# Searching among crystals that contain phosphorus for a crystal with a chosen elastic constant C33

This search looks among 12 crystals that contain phosphorus for an elastic constant C33 of 382 GPa within 9 GPa. Each candidate is calculated in turn with PET-OMat-S in UPET. From earlier calculations, volume per atom is already known for each candidate:

```
candidate	structure	volume per atom (Å³)
Cu2PbPN	P4/mmm	16.42
Ga7Sb2As2P3	R3m	24.18
MgCuPI	P4/mmm	20.84
GaBiAsP	P3m1	28.58
Al2SbP	R3m	25.27
Al2Ga2In3P7	R3m	23.18
CaLi3MnP3	R-3	18.00
InBPN	R3m	14.11
ScCo3P2	P6/mmm	12.49
Ba2VPO6	P4/mmm	12.73
AlGaInP3	P6_3mc	22.66
Fe2PI	P-6m2	17.15
```

For crystals that contain phosphorus, earlier results indicate that elastic constant C33 mostly falls where volume per atom is larger. The search uses this to pick candidates.

For the first candidate, Al2Ga2In3P7, the elastic constant C33 comes out at 142 GPa.

Too low. Next is ScCo3P2, whose volume per atom of 12.49 Å³ is smaller, with a result of 380 GPa.

With this result the crystal that was looked for has been found.